The aim is to find the pressure at which the effective hole mass of W3MoS8 (Imm2) reaches 0.72 mₑ, within 0.01 mₑ. This is determined with rev-vdW-DF2 calculations in Quantum ESPRESSO 7.5. Runs are available at 0, 2, 4 and 8 GPa and at no intermediate or further settings.

At 4 GPa, the first calculation gives 0.60 mₑ.

The result is too low. A second run at 0 GPa is needed to see the direction of the change and gives 0.72 mₑ.

This meets the target within the tolerance. The search stops here, with two runs made in total.